For Pd (fcc), the biaxial strain in the (001) plane is sought at which the density equals 12.17 g/cm³ within a tolerance of 0.01 g/cm³. The calculations are done with PBEsol in SIESTA. A run may be performed at each of the settings 0, +0.75, +1.5 and +2.25 %, but at no other setting.

A first run is made at 0 %. It gives 12.23 g/cm³.

It is known that stretching a crystal usually lowers its density. As the value so far is too high, the next setting lies on the side this indicates, and the run at +1.5 % gives 12.17 g/cm³. The target is thus met within the tolerance, and the search concludes after two runs.